Adjusting the mean nearest-neighbour distance of AlFe7 (I4/mmm) by biaxial strain in the (001) plane

The question for AlFe7 (I4/mmm) is at which biaxial strain in the (001) plane its mean nearest-neighbour distance reaches 2.443 Å, within 0.002 Å. We answer it with PBEsol calculations in the unnamed code. The calculations can only be run at the following settings: 0, +1.2, +2.4 and +3.6 %.

A first calculation at +2.4 % yields 2.429 Å.

As stretching a crystal usually moves its atoms apart, and the present value is too low, the search moves towards +3.6 %. With this setting we obtain 2.442 Å.

This result is close enough to the target of 2.443 Å, and the search stops after two runs.